A screen of crystals that contain phosphorus for a chosen band gap

The task was to find a crystal with a band gap of 2.61 eV, within 0.07 eV, among 10 crystals that contain phosphorus. Calculations used PBEsol0 in VASP 6.6.1, one crystal after another. The crystal structures had been relaxed with PBEsol before these calculations. The mean atomic mass was already known for every candidate. It is listed below.

```
candidate    structure  mean atomic mass (u)
Al2Ga4As3P3         P1                 54.21
Al2Ga2AsP3        Amm2                 45.16
AlIn2BP4            Cm                 48.92
Al2InAsP2         P3m1                 50.94
ScGaAsP            R3m                 55.14
Al4SbAs2P        P-42m                 51.31
Ga3SbP2          I-4m2                 65.48
GaTlAsP            R3m                 95.00
NbP             I4_1md                 61.94
Al3GaAsP3         Amm2                 39.81
```

We relied on a trend seen in crystals that contain phosphorus. Where the mean atomic mass was higher, the band gap was mostly smaller. The next candidate was picked on that basis. A first calculation on ScGaAsP gave a band gap of 2.02 eV. The value fell short, so we moved to a lower mean atomic mass. Al2Ga2AsP3, at 45.16 u, gave 2.64 eV. That result lay within the tolerance. This was the crystal looked for, found after two runs.